**Finding the strain along [010] under uniaxial stress that gives Ti3NbSi2Ge2 (Pmmm) a chosen mean nearest-neighbour distance**

For Ti3NbSi2Ge2 (Pmmm), the mean nearest-neighbour distance depends on the strain along [010] under uniaxial stress. The search seeks a mean nearest-neighbour distance of 2.6150 Å, within 0.0006 Å. The calculations use UPET 0.3.1 with PET-OMat-S. Runs can be made at 0, +0.75, +1.5 and +2.25 % only.

The first run, at 0 %, gives 2.6229 Å. A result that is too high at an extreme setting leaves settings on one side only. The search therefore continued with +0.75 %. This run gave 2.6191 Å. The last two runs define a straight line. It meets the target at about +1.56 %. The next run is at +1.5 %, the nearest setting. The result is 2.6148 Å. The result lies within the tolerance. No further runs were needed.